At which strain along [001] under uniaxial stress does the maximum zone-centre phonon frequency without LO shift of V3Ni2 (I4/mmm) come to 380 cm⁻¹, to within 2 cm⁻¹? Calculations with MEAM in LAMMPS 22 Jul 2025 are used to answer this. Calculations are available only at the following settings: -1, 0, +1 and +2 %.

Starting at 0 %, the value obtained is 392 cm⁻¹. As the result exceeds the target and the direction of change is not yet known, a further run follows at +1 %, giving 381 cm⁻¹. This is close enough to the target of 380 cm⁻¹ to satisfy the tolerance. The search therefore ends, having required two runs.